This search determines the pressure that brings the lattice parameter c of NbN (WC type) to 2.855 Å (tolerance 0.001 Å). Each run is a PBEsol calculation in VASP. Runs are available only at 0, 1.5, 3 and 4.5 GPa.

At 3 GPa, the starting point, the result is 2.848 Å. Because pressure usually shortens the lattice parameters, a value that is too low calls for a move toward 1.5 GPa. That run gives 2.852 Å. From the last two runs, a straight line places the target at roughly 0.4 GPa, so the nearest available setting, 0 GPa, is run next and gives 2.855 Å. The result matches the target of 2.855 Å within the tolerance, so the search stops after three runs.